We have 11 crystals that contain magnesium to choose from. We want one with a band gap of 3.40 eV, give or take 0.20 eV. Each candidate is calculated in turn with r2SCAN+rVV10 in VASP. The crystal structures were relaxed beforehand with a different method, PBE.

We do not need to calculate the mean atomic mass. It is known for all candidates:

```
candidate            mean atomic mass (u)
Mg2ScVO6 (Cc)                          24
MgTi2O5 (Pmmn)                         25
Mg6BiSbAs2 (Fmm2)                      63
MgZnO2 (Cm)                            30
MgCd2SnS4 (Pmm2)                       62
MgCd2SnO4 (Pmm2)                       54
Mg3N (P6_322)                          22
MgZn3S4 (Pm-3m)                        44
Ba3CaMg2B3O9F3 (R3)                    35
MgO (rock salt)                        20
Mg3ScAg4 (P4/mmm)                      69
```

We can lean on earlier results for crystals that contain magnesium. In those, crystals with a higher mean atomic mass mostly had a smaller band gap. The choice follows this trend.

First up is MgZn3S4, with a band gap of 0.18 eV. We are below the target. So we look for a lower mean atomic mass. MgO, at 20 u, gives 5.31 eV. A straight line through the last two results puts the target at a mean atomic mass of about 29 u. Of the crystals left, MgZnO2 comes nearest, at 30 u. It gives 2.18 eV. Using a straight line through the last two results, we aim for a mean atomic mass near 26 u. The best match left is MgTi2O5, at 25 u. It gives 3.51 eV. This is the crystal we were looking for.